This entry looks for the strain along [0001] under uniaxial stress at which Mg2ZnO3 (P-3m1) has a mean nearest-neighbour distance of 2.1168 Å, within 0.0006 Å. The runs use PBE in the unnamed plane-wave code. The choice of setting is limited to -3.6, -2.4, -1.2 and 0 %.

The first run, at 0 %, gives 2.1296 Å.

The last result was too high. The choice of the next setting follows from the fact that stretching a crystal usually moves its atoms apart. That setting is -1.2 %. It yields 2.1249 Å.

By a straight line through the last two results, the target lies at about -3.3 %. -3.6 % is the nearest setting that can be used. It gives 2.1166 Å.

This lies close enough to the target of 2.1168 Å. The search stops after three runs.

The table below lists every run in chronological order.

| strain (%) | mean nearest-neighbour distance (Å) |
|---|---|
| 0 | 2.1296 |
| -1.2 | 2.1249 |
| -3.6 | 2.1166 |